### Screening crystals of three elements by minimum direct gap

Using GPAW at the RPBE level, we looked for a crystal among 9 crystals of three elements whose minimum direct gap is 4.53 eV, within 0.20 eV, one calculation at a time. Relaxation of the structures had been done with PBE ahead of these runs. The candidates with their known mean atomic mass:

```
candidate  structure  mean atomic mass (u)
SnSiO4          Cmmm                    35
SnPbTe2       P4/mmm                   145
YTaO4           P2/c                    56
SiGeO4        C222_1                    27
CaCO3           Ama2                    20
Al2GaN3           Pm                    28
Zn3CdO4           Cm                    47
LiTaO3          Pnma                    47
Zr3PtS8         R-3m                    60
```

For crystals of three elements, earlier results show that a higher mean atomic mass mostly goes with a smaller minimum direct gap. The choice of candidate follows this. For Zr3PtS8, the first candidate, the minimum direct gap is 0.76 eV. Too low. A lower mean atomic mass should help, so CaCO3 (20 u) comes next, giving 4.99 eV. A linear estimate from the last two points suggests a mean atomic mass near 24 u. The closest remaining candidate is SiGeO4, at 27 u, giving 4.36 eV. So this is the one, and the search is complete after three runs.